### Matching a target elastic constant C12 within a set of crystals with the fluorite structure

We have 12 crystals with the fluorite structure and want the one with an elastic constant C12 of 100.5 GPa, allowing 4.0 GPa. The elastic constant C12 is calculated with PBE in GPAW for one candidate at a time. From earlier calculations we already know the formation energy of every candidate. Here they are:

| candidate | formation energy (eV/atom) |
|---|---|
| NiPt2 | 0.22 |
| CaCl2 | −2.40 |
| PtSn2 | −0.44 |
| HfO2 | −3.39 |
| BaCl2 | −2.62 |
| NiCu2 | 0.44 |
| LaH2 | −0.63 |
| TiO2 | −2.73 |
| SnO2 | −1.39 |
| NiAs2 | −0.13 |
| LuH2 | −0.65 |
| CrH2 | 0.07 |

Among crystals with the fluorite structure, earlier results show the elastic constant C12 mostly rising with the formation energy: a higher formation energy usually means a higher elastic constant C12. This guides the search.

We start with CaCl2. Its elastic constant C12 is 15.1 GPa. Too low. Next is NiPt2, whose formation energy is higher, at 0.22 eV/atom. Its result is 177.5 GPa. A linear estimate gives a formation energy of about −1.02 eV/atom for the target. The nearest remaining candidate is SnO2 (−1.39 eV/atom), which gives 45.8 GPa. The last two results, joined by a straight line, point to a formation energy of about −0.72 eV/atom. Among those left, LuH2 is closest at −0.65 eV/atom. It gives 61.9 GPa. The result is below the target. We therefore pick a crystal with a higher formation energy, CrH2 (0.07 eV/atom), and get 104.3 GPa. At 104.3 GPa, the result for CrH2 meets the target of 100.5 GPa. In total, five runs were made.